Searching crystals that contain germanium for a chosen minimum direct gap

We search 11 crystals that contain germanium for a minimum direct gap of 1.867 eV, within 0.090 eV. Candidates are calculated one by one with PBE in PySCF. All crystal structures had been relaxed with PBEsol before these calculations. The table gives the known mean atomic mass of each candidate.

```
candidate	mean atomic mass (u)
SiGe (R-3m)	50.36
Cs2PtGe2 (P-3m1)	121.23
CsGeBrCl2 (P4/mmm)	71.27
Si3Ge5 (P3m1)	55.93
Si3Ge (R3)	39.22
ZrGeO4 (P4/nbm)	37.98
TiGeO4 (Pnc2)	30.75
GeSiC2 (P-4m2)	31.18
Ru2SiGe (P2_1)	75.71
Cs2GePbI6 (Fm-3m)	130.71
Si3Ge (P3m1)	39.22
```

Earlier results for crystals that contain germanium link the two properties: a higher mean atomic mass usually means a smaller minimum direct gap. We use this to choose.

The first candidate is Si3Ge (P3m1). Its minimum direct gap comes out as 0.699 eV. The result falls short of the target, so a lower mean atomic mass is needed. TiGeO4 has 30.75 u and gives 2.676 eV. A linear estimate from the last two points gives a mean atomic mass of about 34.22 u. Of those left, GeSiC2 comes nearest, with 31.18 u. It gives 1.922 eV. So this crystal is the one. The search took three runs.